At which pressure does the lattice parameter c of In3SbAsN (P3m1) reach 20.8294 Å, within 0.0060 Å? Calculations with PBEsol in the unnamed code are used to answer this question. Calculations are available only at the following settings: 0, 0.5, 1 and 1.5 GPa.

A first calculation at 0 GPa yields 20.8645 Å. It is well established that pressure usually shortens the lattice parameters. As the current result was too high, the setting 1 GPa was the sensible next choice, and it returned 20.7892 Å. A linear estimate from the two most recent results points to roughly 0.47 GPa. The closest setting that can be used is 0.5 GPa, and it yields 20.8269 Å. That is close enough to the target of 20.8294 Å, so the search stops after three runs.

Taken together, the runs described above are set out in the table that follows, in chronological order.

| pressure (GPa) | c (Å) |
|---|---|
| 0 | 20.8645 |
| 1 | 20.7892 |
| 0.5 | 20.8269 |